This search concerns SiGe3O8 (C2/m): which strain along [100] under uniaxial stress brings its band gap to 2.32 eV, within 0.01 eV? Each run is a calculation with PBEsol in ABINIT. Only the settings -2.4, -1.6, -0.8 and 0 % are available for runs.

The first run, at -2.4 %, gives 2.42 eV.
Since the first run was made at an extreme setting and returned a value that was too high, the search can continue in one direction only. The next run used -0.8 % and gave 2.32 eV.
This agrees with the target of 2.32 eV within the tolerance. The search stops.